Screening molybdenum-doped crystals that contain carbon by change in volume per atom

The question was which of 11 molybdenum-doped crystals that contain carbon has a change in volume per atom of −0.6 %, within 0.1 %. The change in volume per atom had to be calculated with PET-OMat-S in UPET for one candidate at a time. Earlier calculations provide the distance to the site's neighbours for all of the candidates, which I list here.

\begin{tabular}{lrrr}
\hline
candidate & crystal structure & defect & mean distance to neighbours (Å) \\
\hline
Cr23C6 & Fm-3m & Mo-doped, cell of 29 atoms & 2.1597 \\
HfTi2CN2 & P-3m1 & Mo-doped, cell of 24 atoms & 2.2154 \\
V3Al2WC2 & P3m1 & Mo-doped, cell of 32 atoms & 2.0916 \\
TiNbAlC & P-3m1 & Mo-doped, cell of 32 atoms & 2.1104 \\
Zr2Al4C5 & R-3m & Mo-doped, cell of 33 atoms & 2.3220 \\
Hf4CN3 & Cmmm & Mo-doped, cell of 32 atoms & 2.2937 \\
TiW2CN2 & P-6m2 & Mo-doped, cell of 24 atoms & 2.1786 \\
Zr2HfCN2 & I4mm & Mo-doped, cell of 30 atoms & 2.3218 \\
Ta2NbC3 & P-3m1 & Mo-doped, cell of 24 atoms & 2.2407 \\
Hf7TiC4N4 & Pmm2 & Mo-doped, cell of 32 atoms & 2.2896 \\
Ti3Ta3Al2C4 & P-3m1 & Mo-doped, cell of 48 atoms & 2.2288 \\
\hline
\end{tabular}

The search was guided by a trend seen in earlier results for molybdenum-doped crystals that contain carbon, namely that a larger distance to the site's neighbours mostly comes with a smaller change in volume per atom.

Starting with Mo-doped HfTi2CN2, I obtained a change in volume per atom of 0.2 %.

The result being too high, the next candidate was Mo-doped Hf7TiC4N4, which has a larger distance to the site's neighbours (2.2896 Å). It gave −1.0 %.

Joining the last two results by a straight line suggests a distance to the site's neighbours of about 2.2649 Å. I took Mo-doped Ta2NbC3 (2.2407 Å), the nearest of those left, and obtained −0.6 %.

This crystal is therefore the one sought, found after three runs.